# Strain along [11-20] under uniaxial stress needed for a chosen minimum direct gap in Na2TiWO6 (R3)

The aim here is to find the strain along [11-20] under uniaxial stress at which Na2TiWO6 (R3) has a minimum direct gap of 2.186 eV, to within 0.008 eV. The runs were done with PBE in VASP. Calculations are available only at the following settings: -1.5, -1, -0.5 and 0 %.

The search begins at 0 %, which gives 2.252 eV. The first run sat at one end of the available settings and its value came out too high. That leaves only the settings on one side, so the next run uses -0.5 %, which gives 2.191 eV. That is close enough to the target of 2.186 eV, and the search ends.